Target: volume per atom of TiB2 (P6/mmm) at 8.12 Å³ ± 0.02 Å³. Variable: pressure. Method PBE, program unnamed. Runs are available only at 0, 0.9, 7 and 15 GPa.

Initial setting 0 GPa, result 8.56 Å³.

0.9 GPa was chosen next because pressure lowers the volume per atom and the value so far is too high. It gives 8.53 Å³.

Estimate by straight line: 13.20 GPa. Next run at 15 GPa: 8.11 Å³.

That meets the tolerance. No further runs needed.